**Searching crystals of space group I-4 that contain oxygen for a target effective electron mass**

We have 10 crystals of space group I-4 that contain oxygen and want one whose effective electron mass is 1.1 mₑ, give or take 0.1 mₑ. The effective electron mass is calculated with LDA in SIESTA, one candidate at a time.

Earlier calculations already give the minimum direct gap of each candidate, listed below.

```
candidate  minimum direct gap (eV)
LiGeBO4                       4.97
Zr2SiGeO8                     4.14
BaW2PbO8                      3.71
BaCdW2O8                      2.70
Hf2SiGeO8                     4.55
ZrHfSn2O8                     3.15
SiGeSn2O8                     1.48
HfZn4SiO8                     2.75
ZrHfGe2O8                     4.01
Zn4SiGeO8                     2.59
```

We lean on earlier results for crystals of space group I-4 that contain oxygen, in which a larger minimum direct gap mostly goes together with a larger effective electron mass.

The first candidate is Zr2SiGeO8, and it gives 1.5 mₑ.

The value is too high, so we went for ZrHfSn2O8, which has a smaller minimum direct gap of 3.15 eV. It gives 0.4 mₑ.

The straight line through the last two results reaches the target at a minimum direct gap of about 3.78 eV, so BaW2PbO8, with 3.71 eV, is next. It comes out at 1.1 mₑ.

This is the one we were looking for, found after three runs.